## Biaxial strain in the (0001) plane as a handle on the density of AlSb (wurtzite)

The goal is a density of 4.56 g/cm³, within 0.02 g/cm³, for AlSb (wurtzite). The setting to adjust is the biaxial strain in the (0001) plane, and each run uses LDA in CP2K. Runs can only be set up at the following settings: -4.5, -3, -1.5 and 0 %.

We start at -4.5 % and obtain 4.67 g/cm³. So far the result is too high, and it is known that stretching a crystal usually lowers its density. The search therefore continues with -1.5 % and obtains 4.45 g/cm³. From a linear estimate based on the last two runs, the target lies near -3.0 %. The closest setting we can use is -3 %, giving 4.56 g/cm³. The target of 4.56 g/cm³ is now met within the tolerance, and the search is complete.

In the table that follows, the runs described above are given in the same order as they were run.

```
strain (%)  density (g/cm³)
-4.5                   4.67
-1.5                   4.45
-3                     4.56
```